Finding the strain along [001] under uniaxial stress that gives Ba2MgWO6 (Fm-3m) a target volume per atom

For Ba2MgWO6 (Fm-3m) we ask which strain along [001] under uniaxial stress gives a volume per atom of 13.513 Å³ within 0.010 Å³. The answer comes from a series of PBE calculations carried out in VASP 6.6.1. Our choice is restricted to -4.5, -3, -1.5 and 0 %, because these are the only settings at which a run can be done.

We begin with 0 %, which gives 13.659 Å³. So far the result is too high. We know that stretching a crystal usually gives it more volume, and this tells us which side to move to. The next setting is -1.5 %, and it gives 13.582 Å³.

A linear estimate from the last two runs puts the target near -2.8 %. We run at -3 %, the closest available setting, and get 13.511 Å³. This is close enough to 13.513 Å³, so the search is complete after three runs.